At what pressure does the lattice parameter a of CdZnS2 (P-4m2) come to 3.968 Å (within 0.002 Å)? To find out, we ran Stillinger-Weber calculations in LAMMPS 22 Jul 2025. Only a fixed set of settings is available for runs, namely 0, 0.5, 1 and 2 GPa.

At 0 GPa, the first calculation gives 4.000 Å.

Running 0.5 GPa next gives 3.992 Å. The choice of side comes from the fact that pressure usually shortens the lattice parameters, and the value before it was too high.

A straight line through the last two runs reaches the target at about 2.00 GPa. The nearest available setting is 2 GPa, which gives 3.969 Å.

This is close enough to the target of 3.968 Å, which ends the search after three runs.